To find the biaxial strain in the (001) plane at which the mean nearest-neighbour distance of Al3Cu4PtRu4 (Cm) comes to 2.425 Å within 0.002 Å, we ran MACE-MPA-0 calculations in MACE. Only the settings -2, -1, 0, +1 and +2 % were available for the runs.

At 0 %, the first calculation gave 2.413 Å.

Because stretching a crystal usually moves its atoms apart and the last result was too low, the next setting followed directly: +1 %. Its run gave 2.425 Å.

It lay within the tolerance, and the search stopped there.